The question addressed here was at which pressure the minimum direct gap of RbCl (rock salt) would equal 7.91 eV to within 0.01 eV. It was answered with G0W0@LDA calculations in ABINIT. These calculations were performed on structures previously relaxed with PBEsol. The grid of settings comprised 0, 0.5, 1 and 2 GPa only.

The search began at 0 GPa, where the value was 7.83 eV. A value that was too low came from the first run, which used an extreme setting. The remaining settings all lay on one side, so 0.5 GPa was taken next, with a result of 7.91 eV. The result met the target of 7.91 eV within the tolerance, so no further runs were made.